Calculations with rev-vdW-DF2 in CP2K are used, one candidate at a time, to find which of 11 crystals that contain iodine has a band gap of 2.64 eV to within 0.10 eV.

Listed in the following table is the volume per atom of each candidate, as obtained in earlier calculations.

| candidate | structure | volume per atom (Å³) |
|---|---|---|
| YI3 | P-31m | 42.31 |
| Hg2ICl | I4mm | 32.60 |
| HfI4 | P2/c | 41.17 |
| Ta2PIN2 | Pc | 20.03 |
| RbLiI2 | P4/mmm | 41.01 |
| As4PI | P4mm | 24.53 |
| SrIF | P4/nmm | 26.92 |
| PbI2 | P3m1 | 44.20 |
| Bi4Se4IBr3 | Pm | 31.75 |
| WMoBi2I2 | P-6m2 | 27.18 |
| Cs3RbI4 | Im-3m | 46.56 |

Among crystals that contain iodine, a larger volume per atom has mostly gone with a larger band gap in earlier results, and the choice of candidates follows this.

With Cs3RbI4 as the first candidate, the result is 3.45 eV. With the value too high, HfI4 follows, having a smaller volume per atom of 41.17 Å³. It gives 2.14 eV. The last two results, joined by a straight line, point to a volume per atom of about 43.23 Å³. With 42.31 Å³, YI3 comes closest of the remaining candidates. Its result is 2.61 eV. The tolerance is satisfied, which identifies this crystal as the one the search was looking for.